This report follows a search among 9 crystals of space group I4/mmm. The target is a linear thermal expansion coefficient at 300 K of 15.91 ×10⁻⁶/K within 0.30 ×10⁻⁶/K, and we calculate each candidate with PET-OMAD-S in UPET.

The candidates and their shear moduli, known from earlier calculations, appear in the table.

\begin{tabular}{lr}
\hline
candidate & shear modulus (GPa) \\
\hline
Ca2Sb & 26.69 \\
SrAu2Si2 & 43.33 \\
CaRu2As2 & 55.53 \\
YSc2N3 & 145.64 \\
VSi2 & 125.13 \\
BaRh2P2 & 49.54 \\
LuNi2B2C & 74.63 \\
HfAl3 & 80.83 \\
YAg2 & 33.95 \\
\hline
\end{tabular}

The search relies on earlier results for crystals of space group I4/mmm, in which a higher shear modulus mostly comes with a smaller linear thermal expansion coefficient at 300 K. Our first calculation, for BaRh2P2, yields a linear thermal expansion coefficient at 300 K of 8.44 ×10⁻⁶/K. To bring the value up, we take Ca2Sb, a crystal with a lower shear modulus of 26.69 GPa. The result is 16.54 ×10⁻⁶/K. By linear estimate from the last two results, the target lies near a shear modulus of 28.47 GPa. The closest remaining candidate, YAg2 at 33.95 GPa, gives 14.77 ×10⁻⁶/K. This report ends the search with no match. The results and the search rule narrow the shear modulus of the wanted crystal to a range from 26.69 GPa to 33.95 GPa. The candidates we have not yet tried all lie outside that range. Of the results we have, Ca2Sb's 16.54 ×10⁻⁶/K comes closest.